This search looks for the pressure that brings the mean nearest-neighbour distance of MgZn3O4 (Pm) to 1.983 Å, within 0.002 Å, using PBE in VASP 6.6.1. Calculations are available at 0, 2, 4, 6 and 8 GPa and at no other settings.

The first run, at 0 GPa, gives 1.995 Å.

Next run: 2 GPa, chosen because the value is too high and pressure usually brings the atoms closer together. It gives 1.984 Å. The search ends with this run, as the result lies within the tolerance.